The pressure at which the lattice parameter a of KLiTa2O6 (R3) attains 5.5644 Å, within 0.0070 Å, was located by means of revPBE calculations in SIESTA 5.4.2. Runs are available at 0, 1.5, 3 and 6 GPa and at no other settings.

At 1.5 GPa, the initial run gave a value of 5.6052 Å. The value obtained so far was too high. Since pressure usually shortens the lattice parameters, the next run used 6 GPa, which gave 5.5084 Å.

From a linear estimate through the last two runs, the target should be reached at roughly 3.4 GPa. At 3 GPa, the closest accessible setting, the value was 5.5682 Å. With this value inside the tolerance, the search was concluded.

All of the runs discussed so far are collected in the following table, in the sequence in which they were performed.

```
pressure (GPa)   a (Å)
1.5             5.6052
6               5.5084
3               5.5682
```